Which of 12 crystals that contain niobium has a formation energy of −0.584 eV/atom, within 0.100 eV/atom? This was determined by calculating the formation energy of one candidate at a time in GPAW with PBEsol. The mean atomic mass is already known for every candidate and is listed below.

```
candidate   structure  mean atomic mass (u)
TiNb5N6         P-6m2                 49.70
Hf6TaNbC8        C2/m                 90.06
Ta4Nb2N3         C2/m                105.74
NbTl3Se2S2       Fmm2                116.01
NbCrMo2N4       P-6m2                 49.10
Ta3Nb3Sn2         R32                132.37
NbB2           P6/mmm                 38.18
Sr2NbAsTe6      P-3m1                110.87
LaY2NbO7         Cmcm                 47.42
NbNi4            I4/m                 65.54
ZrHfTiNbO8       Pmmm                 44.87
KNaNb2Se6        Pmm2                 72.17
```

For crystals that contain niobium, earlier results show that a higher mean atomic mass mostly goes with a higher formation energy. This was used to guide the choice.

A first calculation for TiNb5N6 yields −1.435 eV/atom. This is too low, so a crystal with a higher mean atomic mass is taken next: KNaNb2Se6, with a mean atomic mass of 72.17 u. It gives −0.719 eV/atom. The value is too low. A candidate with a higher mean atomic mass, Hf6TaNbC8 at 90.06 u, was calculated next and yields −0.930 eV/atom. With Hf6TaNbC8, the value moved away from the target, which the rule of thumb did not predict. Mean atomic mass therefore does not account for everything, and more candidates are tried. As the result is below the target, Ta4Nb2N3 was chosen next for its higher mean atomic mass (105.74 u). This gives −1.073 eV/atom. Against expectation from mean atomic mass, the result for Ta4Nb2N3 is further off. Thus mean atomic mass is not all that counts, and the search proceeds. To bring the result up, NbTl3Se2S2 was tried, having a higher mean atomic mass of 116.01 u. It gives −0.565 eV/atom. This is therefore the crystal that was being looked for, with the target of −0.584 eV/atom met within tolerance.